The strain along [1-100] under uniaxial stress is varied until the calculated band gap of Al2GaIn2P5 (R3m) comes within 0.01 eV of 0.92 eV. All runs use PBEsol in the unnamed code. No settings other than 0, +1.2, +2.4 and +3.6 % are accessible to calculation.

The first run, at +3.6 %, gives 0.83 eV. The value from the first run was too low, and that run already used an extreme setting. So the search can only go one way. +2.4 % comes next and gives 0.93 eV. This result lies within the tolerance, and the search ended.